### Screening of crystals of space group Fm-3m for a target shear modulus

Which of 13 crystals of space group Fm-3m has a shear modulus of 100.5 GPa, within 4.0 GPa, is examined here with r2SCAN in VASP 6.6.1, the shear modulus being calculated for one candidate at a time.

Values of the mean nearest-neighbour distance are available from earlier calculations for all candidates and are collected in the table below.

```
candidate   mean nearest-neighbour distance (Å)
Cs2SnCl6                                 2.7316
Ba2MnMoO6                                2.1467
Ti6AlSnC2                                2.2751
Ba2YTaO6                                 2.2200
Cs2InAgBr6                               2.9571
CaNb2O6                                  2.0773
Sr2FeRuO6                                2.1196
BaNb2PbO6                                2.2085
Nb3Ag                                    2.8499
Ba2BiAsO6                                2.1267
Ca2NbAlO6                                2.0496
Rh7W                                     2.7030
Cs2SnI6                                  3.1747
```

For crystals of space group Fm-3m, it is known from earlier results that the shear modulus is mostly lower where the mean nearest-neighbour distance is larger. This relation served as a guide in the search. The first candidate is Ba2MnMoO6, for which a shear modulus of 67.9 GPa is obtained. The result lies below the target. Accordingly, Ca2NbAlO6, whose mean nearest-neighbour distance of 2.0496 Å is smaller, is calculated next and gives 113.7 GPa. A linear estimate from the two most recent results suggests a mean nearest-neighbour distance of roughly 2.0776 Å. The closest candidate left is CaNb2O6, at 2.0773 Å, which yields 102.8 GPa. This crystal meets the target within the tolerance and is thus the one being looked for.